Of 9 crystals of space group P2_1 that contain selenium, the one whose density equals 8.1 g/cm³ to within 0.2 g/cm³ is to be identified. Calculations are done singly, with r2SCAN using VASP 6.6.1. The mean atomic mass is already known for every candidate and is listed below.

```
candidate    mean atomic mass (u)
Rb2B2SeS5                   43.18
MgCd2Se2S                   73.19
Pd2Bi2TeSe                 139.56
Pd2Sb2TeSe                 110.49
AlInAg2Se4                  84.18
VPb2Se2ClO8                 56.19
ZnCd3Se4                    89.81
HfTiSe4                     90.37
RhIrSb2Se2                 116.10
```

Previous results for crystals of space group P2_1 that contain selenium point to a common tendency, namely that a higher mean atomic mass mostly accompanies a higher density. This informs the choice.

For VPb2Se2ClO8, the first candidate, the calculation gave 5.9 g/cm³. As the value is too low, the search moved to a higher mean atomic mass, choosing ZnCd3Se4 (89.81 u). The calculation gave 5.5 g/cm³. For ZnCd3Se4, the result moved in the wrong direction. This shows that the mean atomic mass is not all that matters. The search continues with the remaining candidates. As the value is too low, the search moved to a higher mean atomic mass, choosing RhIrSb2Se2 (116.10 u). The calculation gave 9.6 g/cm³. Drawing a straight line through the previous two results pointed to a mean atomic mass of about 106.48 u. Among those left, Pd2Sb2TeSe (110.49 u) was closest. Its result was 8.0 g/cm³. This identifies the crystal in question, and no further candidates were examined.